We want to find the biaxial strain in the (001) plane at which the mean nearest-neighbour distance of Si4GeC3 (P-43m) reaches 1.9988 Å, within 0.0010 Å. To answer this, we run HSE03 calculations in the unnamed plane-wave code. Keep in mind that runs are possible at -1.6, -0.8, 0, +0.8 and +1.6 % and at no other settings.

A first run at +1.6 % gives a value of 2.0051 Å. The result is too high. Physics helps with the next choice here: stretching a crystal usually moves its atoms apart. Following this, we move to 0 %, which gives 1.9930 Å.

By a linear estimate through the last two runs, the target lies near +0.77 %. The run at +0.8 %, the nearest available setting, gives 1.9990 Å. That lies close enough to the target of 1.9988 Å, and the search is complete after three runs.

To close, the runs are set out below in the sequence in which they were done.

| strain (%) | mean nearest-neighbour distance (Å) |
|---|---|
| 1.6 | 2.0051 |
| 0 | 1.9930 |
| 0.8 | 1.9990 |